This search looks for the biaxial strain in the (110) plane at which SrLaGaO4 (I4mm) reaches a minimum direct gap of 3.495 eV, within 0.006 eV. I ran the calculations with WC in SIESTA 5.4.2. The geometries come from a prior relaxation with PBEsol. Calculations can be carried out at 0, +0.5, +1 and +1.5 % and at no other setting.

At 0 %, the first result was 3.534 eV. Because the first result was too high at the extreme setting, only one side of the range is left to search. I took +0.5 % next and obtained 3.497 eV. The result lies within the tolerance of the target, so no further runs are needed.